Which of 9 crystals that contain lanthanum has a longitudinal speed of sound of 5.08 km/s, within 0.10 km/s? The longitudinal speed of sound is calculated with PBEsol in the unnamed plane-wave code, one candidate at a time. From earlier calculations we know the mean nearest-neighbour distance of each candidate. These values are collected below.

```
candidate	structure	mean nearest-neighbour distance (Å)
Ca2LaRuO6	R-3	2.0727
La3ScO	Pm-3m	2.7263
LaC2	I4/mmm	1.7351
KLaSn2O6	P4/mmm	2.1833
La2BiTe	I4_1/amd	3.2376
ThLaZn	Ima2	2.9954
LaMg	CsCl type	3.3830
LaMg2TaO6	C2/m	2.0071
La2Se3	P-3m1	2.9695
```

Earlier results for crystals that contain lanthanum show that those with a larger mean nearest-neighbour distance mostly have a lower longitudinal speed of sound. This guides the choice.

We begin with KLaSn2O6. Its longitudinal speed of sound comes out as 6.57 km/s.

The value exceeds the target, which points to a crystal with a larger mean nearest-neighbour distance. La2Se3 has 2.9695 Å, and its calculation gives 3.51 km/s.

A straight line through the last two results puts the target at a mean nearest-neighbour distance of about 2.5661 Å. Among the remaining candidates, La3ScO comes nearest, with 2.7263 Å, and gives 4.14 km/s.

We can now state the result of the search. Based on what has been computed and on the rule that directed the choices, the mean nearest-neighbour distance we are looking for lies between 2.1833 Å and 2.7263 Å. No untried candidate falls within these limits. The closest result remains that of La3ScO, at 4.14 km/s.